At which thickness of a film with (001) faces does the electron affinity of LiGaO2 (I4_1/amd) come to 4.608 eV, within 0.040 eV? I answered this with calculations using PBEsol in SIESTA 5.4.2. Only 4.3, 6.4, 8.5 and 10.7 Å can be used as settings.

Starting at 10.7 Å, I obtain 4.280 eV. The value from the first run, taken at an end of the range, was too low. The settings left to try all lie on the same side of it. Of these, 8.5 Å is next, with a result of 4.359 eV. The change was in the right direction but too small. Going further, to 6.4 Å, gives 4.580 eV. That is close enough to the target of 4.608 eV, and no further runs were needed.